This section looks for the pressure that brings the maximum atomic spin moment of MnTe (NiAs type) to 3.31 μB within 0.03 μB. Each run is a revPBE calculation in GPAW. The geometries come from an earlier relaxation with PBEsol. You can pick from 0, 2, 4 and 6 GPa, and no other settings are possible for the runs.

Starting at 0 GPa, we obtain 3.70 μB. The first run used the setting at one end of the range, and its result was already too high. That leaves only the settings on one side, so the next run uses 4 GPa, which gives 3.31 μB. This value is close enough to the target, and we stop after two runs.